Finding the share of In replaced by Al that gives Ga3In5N8 (P-4) a chosen band gap

The aim here is to find the share of In replaced by Al that gives Ga3In5N8 (P-4) a band gap of 3.44 eV within 0.20 eV. All calculations were done with SCAN in VASP. Before these calculations, I relaxed all structures with PBE. Only 0, 20, 60, 80 and 100 % can be used as settings.

I started at 20 %, which gives 0.75 eV.

The result falls short of the target, but from one run I cannot tell whether to increase or decrease the setting. A second run at 0 % gives 0.32 eV.

The last step went in the wrong direction, so I moved to the other side, to 60 %. It gives 1.99 eV.

Since the last step did not go far enough, I moved on to 100 % and obtained 3.49 eV.

That is close enough to the target of 3.44 eV, and no further runs were needed.

The table below lists all runs described above, in the order in which I carried them out.

```
share replaced (%)  band gap (eV)
20                           0.75
0                            0.32
60                           1.99
100                          3.49
```